Matching a desired Fermi velocity within crystals that contain molybdenum

Among 14 crystals that contain molybdenum, we seek one with a Fermi velocity of 5.3 ×10⁵ m/s to within 0.2 ×10⁵ m/s, calculating the Fermi velocity with rSCAN in VASP 6.6.1 for one candidate at a time. All structures had been optimised with PBE before the present calculations. For each candidate, the mean atomic mass is available in advance and is shown below.

| candidate | structure | mean atomic mass (u) |
|---|---|---|
| HfMoN2 | P-3m1 | 76 |
| NbMoN2 | P-6m2 | 54 |
| TaMoB2 | R-3m | 75 |
| NbMo | CsCl type | 94 |
| CoRu2Mo | P-6m2 | 89 |
| TiMoN2 | P-6m2 | 43 |
| TiMoSe2 | P-3m1 | 75 |
| VMoN2 | P-6m2 | 44 |
| NbMoCN | P3m1 | 54 |
| TaMoN2 | P-6m2 | 76 |
| WMoN2 | P-3m1 | 77 |
| WMoN2 | P4/mmm | 77 |
| WMoN2 | P-6m2 | 77 |
| W2Mo | Fmmm | 155 |

In the case of crystals that contain molybdenum, earlier work shows that a higher mean atomic mass is largely associated with a higher Fermi velocity, and the search is steered accordingly.

1. We begin with VMoN2, for which the Fermi velocity is 3.6 ×10⁵ m/s.
2. As this falls short of the target, a crystal with a higher mean atomic mass is chosen next: TaMoB2, with 75 u, which gives 5.3 ×10⁵ m/s.

The result agrees with 5.3 ×10⁵ m/s within the tolerance, so this crystal is the one sought.